The target is a formation energy of −0.571 eV/atom, with a tolerance of 0.030 eV/atom, among 10 crystals that contain zirconium. Each candidate is calculated separately with PBEsol in GPAW.

Here is the mean nearest-neighbour distance of each candidate, taken from earlier calculations:

| candidate | structure | mean nearest-neighbour distance (Å) |
|---|---|---|
| ZrTaC2 | P4/nmm | 2.22 |
| Zr2HfIn3C6 | Pm | 2.32 |
| Zr3Ga2 | P4/mbm | 2.70 |
| Ca2ZrRuO6 | Fm-3m | 2.12 |
| Zr3Ti3C4 | P3m1 | 2.17 |
| ZrHfW2Mo2 | Imm2 | 2.81 |
| ZrV2C | Cmcm | 2.26 |
| Zr2Ge2SnC | I-4m2 | 2.39 |
| ZrGe | NiAs type | 2.76 |
| Zr10AlCd6Sn | P-31m | 2.88 |

Among crystals that contain zirconium, a larger mean nearest-neighbour distance has mostly gone with a higher formation energy in earlier results, so the next candidate is chosen accordingly.

For Zr10AlCd6Sn, the first candidate, the result is −0.159 eV/atom. To bring the value down, the next candidate has a smaller mean nearest-neighbour distance: Zr3Ga2 (2.70 Å). The result is −0.582 eV/atom. That matches the target within the tolerance, so the search stops with this crystal.